**Finding a wanted formation energy among crystals that contain indium**

The task is to identify, from 12 crystals that contain indium, a crystal whose formation energy equals −0.99 eV/atom within 0.05 eV/atom. I proceed candidate by candidate, calculating the formation energy with PBEsol in VASP.

The following table shows the mean atomic mass for each candidate, known in advance.

\begin{tabular}{lrr}
\hline
candidate & structure & mean atomic mass (u) \\
\hline
Ga2InSb3 & Cm & 103 \\
In2AsP & P4/mmm & 84 \\
Y3InN4 & C2/m & 55 \\
ScAlInN3 & P3m1 & 38 \\
Al2In4Sb5P & P3m1 & 96 \\
AlGa2InSb4 & P3m1 & 96 \\
Ga4InN5 & I-4m2 & 46 \\
AlIn4Sb3As2 & R3m & 100 \\
Al5InAg6O12 & P-31m & 45 \\
AlGa2In2N5 & Imm2 & 47 \\
Sc2Al2GaInN6 & Cm & 34 \\
Al2InN3 & C2/m & 35 \\
\hline
\end{tabular}

To choose among the candidates, I rely on a trend seen in earlier results for crystals that contain indium: where the mean atomic mass is higher, the formation energy is mostly higher as well. A first calculation, for AlGa2In2N5, gives −0.52 eV/atom. This is too high, so I turned to a crystal with a lower mean atomic mass: Sc2Al2GaInN6, whose mean atomic mass is 34 u. It gives −1.13 eV/atom. A straight line through the last two results puts the target at a mean atomic mass of about 37 u. Of the remaining candidates, ScAlInN3 comes nearest, at 38 u, and it gives −1.01 eV/atom. This crystal is the one sought, and three runs were enough to find it.